Searching crystals that contain boron for a target band gap

Which of 9 crystals that contain boron has a band gap of 0.50 eV, within 0.10 eV? We answer this one candidate at a time. Each calculation uses PBE in PySCF. The structures used here come from a relaxation with rev-vdW-DF2.

Below, each candidate appears with its known mean atomic mass.

```json
[
  {"candidate": "BSb (P6_3/mmc)", "mean atomic mass (u)": 66.28},
  {"candidate": "BN (wurtzite)", "mean atomic mass (u)": 12.41},
  {"candidate": "BN (NiAs type)", "mean atomic mass (u)": 12.41},
  {"candidate": "BP (P6_3/mmc)", "mean atomic mass (u)": 20.89},
  {"candidate": "BN (P6_3/mmc)", "mean atomic mass (u)": 12.41},
  {"candidate": "BN (Fmm2)", "mean atomic mass (u)": 12.41},
  {"candidate": "AlB3PN3 (P-6m2)", "mean atomic mass (u)": 16.55},
  {"candidate": "GaB3PN3 (P-6m2)", "mean atomic mass (u)": 21.89},
  {"candidate": "BAs (P6_3/mmc)", "mean atomic mass (u)": 42.87}
]
```

For crystals that contain boron, mean atomic masses and band gaps mostly move in opposite directions in earlier results. So a higher mean atomic mass points to a smaller band gap. The choice follows this rule.

The first candidate is BAs. Its band gap comes out as 0.00 eV.

The value is too low. We choose GaB3PN3, whose mean atomic mass is lower, at 21.89 u. It returns 0.00 eV.

This is too low. So a crystal with a lower mean atomic mass comes next. That is AlB3PN3, with a mean atomic mass of 16.55 u. It gives 0.55 eV.

This crystal fits. The search is complete after three runs.